We searched for the pressure that brings the Fermi velocity of ZnPbTeS (P4/mmm) to 5.924 ×10⁵ m/s within 0.020 ×10⁵ m/s, using SCAN in GPAW. Relaxation of the structures was done earlier with r2SCAN. The possible settings are 0, 0.5, 1 and 1.5 GPa, and no others.

The first run, at 0 GPa, gives 5.600 ×10⁵ m/s. With the first run at an extreme setting and its value too low, the search can only continue to one side. 0.5 GPa gives 5.704 ×10⁵ m/s. A straight line through the last two runs reaches the target near 1.56 GPa. The nearest available setting, 1.5 GPa, gives 5.915 ×10⁵ m/s. That matches 5.924 ×10⁵ m/s within tolerance, so the search stops here, after three runs.